A hunt through crystals that contain carbon for a given minimum optical phonon frequency

Which of 10 crystals that contain carbon has a minimum optical phonon frequency of 146.38 cm⁻¹, within 6.00 cm⁻¹? We calculate the minimum optical phonon frequency for one candidate at a time, with PET-OMAD-S in UPET 0.3.1.

Earlier calculations supply one number per candidate: its bulk modulus. The table gives these numbers.

```json
[
  {"candidate": "ZrNbCN", "structure": "P3m1", "bulk modulus (GPa)": 251.0},
  {"candidate": "ScZnInC2", "structure": "P-4m2", "bulk modulus (GPa)": 96.9},
  {"candidate": "Al2CS", "structure": "R3m", "bulk modulus (GPa)": 98.8},
  {"candidate": "NbW2CN2", "structure": "C2", "bulk modulus (GPa)": 352.1},
  {"candidate": "Si8Ge3C", "structure": "Cm", "bulk modulus (GPa)": 82.6},
  {"candidate": "Si4Ge5Sn2C", "structure": "Cm", "bulk modulus (GPa)": 73.3},
  {"candidate": "TiNbCN", "structure": "P4/mmm", "bulk modulus (GPa)": 275.1},
  {"candidate": "SiSn8C", "structure": "Imm2", "bulk modulus (GPa)": 53.2},
  {"candidate": "SiGePbC", "structure": "R3m", "bulk modulus (GPa)": 78.4},
  {"candidate": "Si3Ge3PbC", "structure": "P3m1", "bulk modulus (GPa)": 76.2}
]
```

A rule of thumb guides the next pick. In earlier results for crystals that contain carbon, those with a higher bulk modulus mostly have a higher minimum optical phonon frequency. The first candidate is SiGePbC. Its minimum optical phonon frequency comes out at 74.38 cm⁻¹. The result is below the target. We turn to a crystal with a higher bulk modulus: ZrNbCN, at 251.0 GPa. Its result is 177.35 cm⁻¹. Too high. Al2CS has a lower bulk modulus, namely 98.8 GPa, so it comes next. It gives 148.24 cm⁻¹. This crystal is the one that was sought, and the search stops.